The question considered here is the pressure at which Mo (bcc) attains a Fermi velocity of 7.903 ×10⁵ m/s, with a tolerance of 0.006 ×10⁵ m/s. Calculations with PW91+SOC, carried out in Elk, are used to answer it. All calculations used structures that had previously been relaxed with r2SCAN. Calculations are available only at 0, 1.5, 3 and 4.5 GPa.

Starting at 0 GPa, the calculation gives 7.864 ×10⁵ m/s. A value that is too low at the very edge of the range leaves only one direction open. Accordingly, 3 GPa is tried next, with a result of 7.945 ×10⁵ m/s.

A straight line through the two most recent results suggests the target near 1.4 GPa. The closest available setting is at 1.5 GPa, and there the value is 7.904 ×10⁵ m/s. This lies within the tolerance, and no further runs are required.